At which biaxial strain in the (001) plane does the minimum direct gap of MgZnAl4O8 (Cm) reach 3.409 eV, within 0.007 eV? This is determined by calculations with PBE+D3 in CP2K. Prior to these calculations, all structures were relaxed with r2SCAN. No settings other than -1.5, -0.75, 0, +0.75 and +1.5 % were considered in the calculations.

The search is started at −0.75 %, where 3.482 eV is obtained. The value is too high. Since one run does not show which way to go, a second run is made at +0.75 %. It gives 3.409 eV. The target 3.409 eV is thereby reached within the tolerance, and no further runs were made.